# Matching a set minimum direct gap within a group of crystals that contain phosphorus

Task: find which of 12 crystals that contain phosphorus has a minimum direct gap of 1.547 eV within 0.100 eV, calculating the minimum direct gap with HSE06 in VASP for one candidate at a time. All structures had been relaxed with PBEsol first.

The mean atomic mass, already known, is listed for each candidate:

<table>
<tr><th>candidate</th><th>mean atomic mass (u)</th></tr>
<tr><td>GaB2P3 (Imm2)</td><td>30.7</td></tr>
<tr><td>AlBPN (P3m1)</td><td>20.7</td></tr>
<tr><td>LuCuPI (P3m1)</td><td>99.1</td></tr>
<tr><td>CuP2 (P2_1/c)</td><td>41.8</td></tr>
<tr><td>Al3SbP2 (I-4m2)</td><td>44.1</td></tr>
<tr><td>Li2SbPO6 (R-3)</td><td>26.3</td></tr>
<tr><td>BP (zinc blende)</td><td>20.9</td></tr>
<tr><td>Ga2In2As3P (Pm)</td><td>78.1</td></tr>
<tr><td>Al3In2As3P2 (R3m)</td><td>59.7</td></tr>
<tr><td>Al4SbAs2P (Pmm2)</td><td>51.3</td></tr>
<tr><td>B3P2N (P3m1)</td><td>18.1</td></tr>
<tr><td>AlGa7As6P2 (R3)</td><td>64.2</td></tr>
</table>

The choice is guided by earlier results for crystals that contain phosphorus: a higher mean atomic mass mostly means a smaller minimum direct gap. First: B3P2N, giving 1.995 eV. The result is too high. Li2SbPO6, with the higher mean atomic mass of 26.3 u, follows and gives 3.961 eV. Li2SbPO6 contradicts the rule of thumb, moving away from the target. The mean atomic mass is not all that counts, and the search goes on. To come down, the search turns to a higher mean atomic mass: Ga2In2As3P (mean atomic mass 78.1 u) yields 1.030 eV. By a straight line through the last two results, the target lies at a mean atomic mass of about 69.0 u, so AlGa7As6P2 (64.2 u) is next: 0.304 eV. The rule of thumb fails for AlGa7As6P2: its result is further from the target. Mean atomic mass does not settle it, so the search continues. We are below the target, so we go to CuP2, whose mean atomic mass of 41.8 u is lower. This gives 1.555 eV. This matches 1.547 eV within the tolerance, so this crystal is the one looked for.